Among 13 crystals that contain selenium, we look for a crystal whose band gap equals 1.46 eV within 0.06 eV. Each candidate is calculated in turn with PBEsol in the unnamed code.

For each candidate, the mean nearest-neighbour distance is known from earlier calculations and appears in the table below.

| candidate | structure | mean nearest-neighbour distance (Å) |
|---|---|---|
| Ba2CdSe2F2 | P-4m2 | 2.64 |
| LiGdSe2 | R-3m | 2.82 |
| GeSn3Se8 | C2 | 2.47 |
| CdSn2Se2S | P3m1 | 2.85 |
| Cu2B2SeS3 | C2 | 2.03 |
| ScAgSe2 | I-42d | 2.57 |
| GaTlSe2 | R-3m | 2.76 |
| SnTeSe | P3m1 | 2.88 |
| Zn2CdTe2Se | Cm | 2.54 |
| TlBiSe2 | R-3m | 3.01 |
| Cd2TeSe | Cm | 2.69 |
| ZnCd2TeSe2 | Cm | 2.57 |
| Hg4Se3S | Cm | 2.60 |

The choice follows a trend from earlier results for crystals that contain selenium: those with a larger mean nearest-neighbour distance mostly show a smaller band gap. The first candidate, Cd2TeSe, gives 0.32 eV. Being below the target, this points to a crystal with a smaller mean nearest-neighbour distance, and GeSn3Se8, at 2.47 Å, yields 1.11 eV. To bring the value up, we select Cu2B2SeS3, whose mean nearest-neighbour distance of 2.03 Å is smaller, and obtain 1.45 eV. The calculation for Cu2B2SeS3 gives 1.45 eV, which meets the target.